TiSiO4 (Cmmm) and the biaxial strain in the (010) plane needed for a target mean nearest-neighbour distance

This search asks which biaxial strain in the (010) plane gives TiSiO4 (Cmmm) a mean nearest-neighbour distance of 1.819 Å, to within 0.002 Å. Each step is a PBE calculation in SIESTA. Only the settings -2.25, -1.5, -0.75 and 0 % are available for calculation.

At 0 %, the calculation returns 1.846 Å.

The value so far is too high. Since stretching a crystal usually moves its atoms apart, the next run moves to -1.5 %, which gives 1.820 Å. This one is within the tolerance, and the search finishes.